For BN (R3m), the biaxial strain in the (0001) plane is sought at which the mean nearest-neighbour distance equals 1.4497 Å within 0.0020 Å. The search uses LDA as implemented in GPAW. Only the settings -1, 0, +1 and +2 % are available for these runs.

The search begins at 0 %, where the value is 1.4366 Å. The value so far is too low. Since stretching a crystal usually moves its atoms apart, the next setting lies on the side this indicates, and +2 % gives 1.4653 Å.

The last two points, joined by a straight line, meet the target at around +0.9 %. Taking the nearest available setting, +1 %, the result is 1.4510 Å. This falls within tolerance, so the search is complete after three runs.